Screening crystals that contain tungsten for a target phonon-limited resistivity at 300 K

We looked for a crystal with a phonon-limited resistivity at 300 K of 18.6 μΩ cm, give or take 1.0 μΩ cm, among 11 crystals that contain tungsten. Candidates were calculated one by one with r2SCAN in the unnamed code.

Earlier calculations give the Fermi velocity of each candidate, listed below.

| candidate | mean Fermi velocity (×10⁵ m/s) |
|---|---|
| TiW3 (P4/mmm) | 5.9 |
| TaNb2W (F-43m) | 6.2 |
| TaW2 (CdI2 type) | 7.4 |
| NbWC2 (P-6m2) | 3.8 |
| WMoB (P3m1) | 6.1 |
| TiTaRuW (F-43m) | 4.7 |
| WMoSiGe (P3m1) | 4.3 |
| WMo3 (Immm) | 7.4 |
| TiNbAlW (P4mm) | 2.8 |
| RhIrWMo (Pmmm) | 7.4 |
| WMoN (R3m) | 4.0 |

For crystals that contain tungsten, earlier results point to a rule: a higher Fermi velocity usually means a lower phonon-limited resistivity at 300 K. That guides the choice of candidates. A first calculation for WMo3 gives a phonon-limited resistivity at 300 K of 5.6 μΩ cm. That is too low, so next comes a crystal with a lower Fermi velocity: WMoB, at 6.1 ×10⁵ m/s. It gives 11.9 μΩ cm. From the last two results, a straight line suggests a Fermi velocity of roughly 4.7 ×10⁵ m/s. We try TiTaRuW (4.7 ×10⁵ m/s), the nearest remaining, and get 10.4 μΩ cm. With TiTaRuW, the result moved away from the target instead of toward it. The Fermi velocity isn't all that counts, so we go on with the search. Since that is too low, we pick NbWC2, whose Fermi velocity is lower at 3.8 ×10⁵ m/s. Its result is 31.3 μΩ cm. The last two results, joined by a straight line, point to a Fermi velocity near 4.3 ×10⁵ m/s. Of the remaining crystals, WMoSiGe fits best (4.3 ×10⁵ m/s). Its result is 18.2 μΩ cm. This crystal is the one we were after, and the search ends.